### Search among crystals of space group P4/mmm for a target maximum atomic spin moment

The question was which of 11 crystals of space group P4/mmm has a maximum atomic spin moment of 1.4 μB, within 0.1 μB. We calculated the maximum atomic spin moment for one candidate at a time with SCAN in VASP. From earlier calculations we had the following values of mean nearest-neighbour distance for the candidates.

```
candidate  mean nearest-neighbour distance (Å)
FeNi                                     2.491
Sr2CrWO6                                 2.083
TaRuC2                                   2.186
Co2Ni9Pt                                 2.446
NiPt                                     2.601
Fe2Ni9Pt                                 2.465
MnIr                                     2.608
ZrVN2                                    2.218
Mn2Ni9Pt                                 2.497
FeCo3                                    2.453
FePt                                     2.658
```

The choice followed earlier results for crystals of space group P4/mmm, in which a larger mean nearest-neighbour distance was mostly accompanied by a larger maximum atomic spin moment.

The search began with FeCo3. Its maximum atomic spin moment was 2.8 μB.

This was too high, so a crystal with a smaller mean nearest-neighbour distance came next: TaRuC2, whose mean nearest-neighbour distance is 2.186 Å. It gave 0.7 μB.

Joining the last two results by a straight line gave a mean nearest-neighbour distance of about 2.275 Å. We took ZrVN2, the nearest remaining candidate at 2.218 Å, and got 1.9 μB.

After three runs, the search was stopped. The earlier results and the search rule pointed to a mean nearest-neighbour distance between 2.186 Å and 2.218 Å for a target of 1.4 μB. No untried candidate lay in that interval, and the nearest value found was 1.9 μB, for ZrVN2.